Using VASP with PBEsol, runs at several values of the biaxial strain in the (001) plane are made until the volume per atom of ZrNb3 (Cmmm) is within 0.02 Å³ of 18.56 Å³. Runs are available only at the following settings: -2.4, -1.2, 0, +1.2 and +2.4 %.

The first calculation is done at −1.2 % and comes out at 18.37 Å³.

So far the result is too low. It is known that stretching a crystal usually gives it more volume, which points the search toward +1.2 %. That run gives 18.56 Å³. This result is close enough to the target of 18.56 Å³, and the search stops after two runs.